The volume per atom of VNi4Mo (C2/m) as a function of the share of Ni replaced by Co

The question is this. At which share of Ni replaced by Co does the volume per atom of VNi4Mo (C2/m) reach 11.731 Å³, within 0.006 Å³? Calculations with PET-OMat-S in UPET will answer it. The choice of setting is limited. A run can be made at 0, 25, 50, 75 and 100 % only.

The first setting is 75 %. It gives 11.761 Å³.

The result lies too high. A single run cannot tell us the direction. A second run at 50 % gives 11.768 Å³.

The result moved further from the target. The next setting, 100 %, lies on the other side. There the value is 11.734 Å³.

This is within the tolerance. No further run is needed.

All runs are collected in the following table. They appear in the order of calculation.

| share replaced (%) | volume per atom (Å³) |
|---|---|
| 75 | 11.761 |
| 50 | 11.768 |
| 100 | 11.734 |